The question is at which biaxial strain in the (0001) plane the mean nearest-neighbour distance of MgZnHg6Te6SeS (R3m) reaches 2.6492 Å, within 0.0010 Å. I answered it with PET-OMat-S+D3(BJ) calculations in UPET. I can only run it at -1.5, -0.75, 0, +0.75 and +1.5 %.

I started at +1.5 %. That gives 2.6563 Å. The current value is too high. The relevant fact here is that stretching a crystal usually moves its atoms apart. Following it, the next setting is +0.75 %. That run gives 2.6491 Å. At +0.75 % I get 2.6491 Å, which is within tolerance. That ends the search after two runs.